Tuning the density of Cu2AgAuSn2 (I4mm) by pressure

Cu2AgAuSn2 (I4mm): which pressure gives a density of 10.72 g/cm³, to within 0.02 g/cm³? Calculations with PBEsol in VASP should answer this. Only 0, 1.5, 3 and 4.5 GPa can be run, and nothing else is available.

At 0 GPa the result is 10.41 g/cm³. As the value is too low and pressure raises the density, the search moves to 1.5 GPa. This gives 10.57 g/cm³. From a linear estimate the target lies at about 2.9 GPa. The run at 3 GPa, as near as is available, gives 10.72 g/cm³. Inside the tolerance, so search finished. Total: three runs.